The task is to determine the strain along [001] under uniaxial stress that brings the volume per atom of CdPd5As (P4/mmm) to 16.591 Å³ ± 0.007 Å³, by calculations with PBE in VASP 6.6.1. No setting other than -2.25, -1.5, -0.75 and 0 % is available for a run.

Starting at 0 %, the calculation returns 16.605 Å³. So far the result is too high. It is known that stretching a crystal usually gives it more volume. The search therefore moves to −1.5 %, which gives 16.534 Å³. The target is bracketed by the runs at −1.5 % and 0 %. The run at −0.75 %, which lies between them, gives 16.569 Å³. No available setting reaches the target of 16.591 Å³ within the tolerance. It lies between the results for the neighbouring settings −0.75 % and 0 %. The closer of these is 0 %, which gives 16.605 Å³. By linear interpolation, the target would be reached at about −0.29 %.

The following table summarises each run in turn, from first to last.

| strain (%) | volume per atom (Å³) |
|---|---|
| 0 | 16.605 |
| −1.5 | 16.534 |
| −0.75 | 16.569 |